Which of 8 crystals that contain germanium reaches a band gap of 0.75 eV within 0.10 eV? We answer this by calculating each candidate in turn with PBEsol in VASP.

Previous calculations supply the mean nearest-neighbour distance for each candidate, listed here.

| candidate | mean nearest-neighbour distance (Å) |
|---|---|
| LaGe2 (CdI2 type) | 2.750 |
| Mn3Ge (Pm-3n) | 2.301 |
| GeO2 (I-4m2) | 1.777 |
| Mg2GeO4 (spinel) | 1.868 |
| GaInGe (P6_3/mmc) | 2.762 |
| Ti4Ni4Si3Ge (P-43m) | 2.387 |
| MgAg2GeS4 (I-42m) | 2.331 |
| Cr6Ge5P (R32) | 2.359 |

Earlier work on crystals that contain germanium shows the band gap mostly falling as the mean nearest-neighbour distance rises, so candidates with a larger mean nearest-neighbour distance are expected to have a smaller band gap. The search starts with GaInGe and yields 0.00 eV. The value falls short, so we move to LaGe2, with a smaller mean nearest-neighbour distance of 2.750 Å. It returns 0.00 eV. The result falls short of the target. We therefore pick Ti4Ni4Si3Ge, whose mean nearest-neighbour distance is smaller at 2.387 Å, and obtain 0.73 eV. That matches the target of 0.75 eV, and the search stops after three runs.